# Targeting a given c-axis phonon-limited resistivity at 300 K within crystals of space group R-3m

To find a crystal with a c-axis phonon-limited resistivity at 300 K of 187.3 μΩ cm within 3.0 μΩ cm among 10 crystals of space group R-3m, candidates are calculated one after another with r2SCAN in the unnamed code. Earlier calculations give the Fermi velocity of each candidate, listed in the table below.

| candidate | mean Fermi velocity (×10⁵ m/s) |
|---|---|
| Sc2TeSe | 3.291 |
| ScZrN2 | 8.157 |
| ScTiN2 | 5.815 |
| Zr2CN | 8.542 |
| Li | 8.519 |
| Sc2AsSe | 5.638 |
| IrRu | 7.226 |
| Sc2AsO | 4.553 |
| ZrNbC2 | 6.585 |
| ScHfN2 | 8.804 |

The choice is guided by earlier results for crystals of space group R-3m: in these, a higher Fermi velocity mostly comes with a lower c-axis phonon-limited resistivity at 300 K. First, Sc2AsO is calculated, giving a c-axis phonon-limited resistivity at 300 K of 73.0 μΩ cm. This is too low, so a crystal with a lower Fermi velocity is next: Sc2TeSe, with 3.291 ×10⁵ m/s. It gives 187.4 μΩ cm. This crystal meets the target of 187.3 μΩ cm, so the search ends after two runs.